At which biaxial strain in the (001) plane does the strain normal to the plane of HfTiNb2N4 (Pmm2) reach −0.571 %, within 0.100 %? Calculations with PBEsol in VASP 6.6.1 answer this. Calculations are available only at the following settings: -1.5, -0.75, +0.75 and +1.5 %.

A first run at −1.5 % yields 1.232 %. The value so far is too high. Since a crystal that is stretched in a plane usually gets thinner across it, the next setting should lie on the side this indicates, so we try −0.75 %. It gives 0.597 %. A linear estimate from the last two runs puts the target at about +0.63 %. The nearest setting we can use is +0.75 %, and it gives −0.564 %. With this, the target of −0.571 % is met within the tolerance, and the search is complete.